Selecting one of the crystals that contain aluminium by its heat capacity at 300 K

The problem is to find which of 13 crystals that contain aluminium has a heat capacity at 300 K of 23.08 J/(K·mol of atoms), within 0.20 J/(K·mol of atoms). The heat capacity at 300 K is calculated with PET-OMAD-S in UPET, for one candidate at a time.

For all candidates, the mean atomic mass is known in advance. The values are as follows.

| candidate | structure | mean atomic mass (u) |
|---|---|---|
| AlGa3O6 | R3 | 33.2 |
| Al2GaAs2P | P3m1 | 50.8 |
| AlGa2SbP2 | I-4m2 | 58.4 |
| AlRu | NiAs type | 64.0 |
| GaAlN2 | P-4m2 | 31.2 |
| Al3Ag | P-6m2 | 47.2 |
| AlGa2As3 | I-4m2 | 65.2 |
| GaAl3As4 | R3m | 56.3 |
| LiAl2Ir | Heusler | 63.3 |
| LaAlGe | I4_1md | 79.5 |
| Al2Ru | I4/mmm | 51.7 |
| GaAlAs2 | P3m1 | 61.6 |
| InAlN2 | R3m | 42.5 |

Among crystals that contain aluminium, a higher mean atomic mass has mostly gone together with a higher heat capacity at 300 K in earlier results. We use this tendency to choose among the candidates.

The first candidate is GaAlN2. Its heat capacity at 300 K comes out as 16.73 J/(K·mol of atoms). As the result is too low, we proceed to AlGa2As3, whose mean atomic mass of 65.2 u is higher. The calculation gives 23.03 J/(K·mol of atoms). The value is within the tolerance of the target, and this crystal is the one sought.